Identifying a crystal with a chosen Debye temperature among crystals that contain phosphorus

This search targets a Debye temperature of 193.9 K, within 10.0 K, among 14 crystals that contain phosphorus. Each candidate is calculated separately with PET-MAD-S 1.6 in UPET.

Below, each candidate is given with its mean nearest-neighbour distance from prior calculations.

| candidate | mean nearest-neighbour distance (Å) |
|---|---|
| Al4In2As5P (Pm) | 2.4622 |
| AlInP2 (Cm) | 2.4168 |
| Ni3Sn2P2 (R-3m) | 2.3386 |
| GaIn3Sb2P2 (Fmm2) | 2.5415 |
| AlGa5As3P3 (Pm) | 2.3951 |
| LiNbP2 (R-3m) | 2.5597 |
| Al4GaP4N (Imm2) | 2.1899 |
| Ag4PbP10 (R3m) | 2.3029 |
| InBAsP (P3m1) | 2.1518 |
| B4Sb2AsP (P3m1) | 2.1043 |
| K2Ge2SbP (P3m1) | 2.8436 |
| Ga2InBi2P (P3m1) | 2.6023 |
| Ga5AsP2N2 (Cm) | 2.0932 |
| TaNb5AsP5 (Cm) | 2.5439 |

Earlier results for crystals that contain phosphorus show that a larger mean nearest-neighbour distance mostly goes with a lower Debye temperature, which guides the choice of candidates.

First, Ag4PbP10 is calculated, yielding 270.8 K. Too high: the next candidate needs a larger mean nearest-neighbour distance. Al4In2As5P, at 2.4622 Å, yields 328.0 K. Al4In2As5P departs from the rule of thumb, as its result lies further from the target. Factors beyond mean nearest-neighbour distance play a role. Since the value lies above the target, we choose Ga2InBi2P, a crystal with a larger mean nearest-neighbour distance (2.6023 Å). It returns 194.6 K. The target is reached by Ga2InBi2P at 194.6 K, after three runs.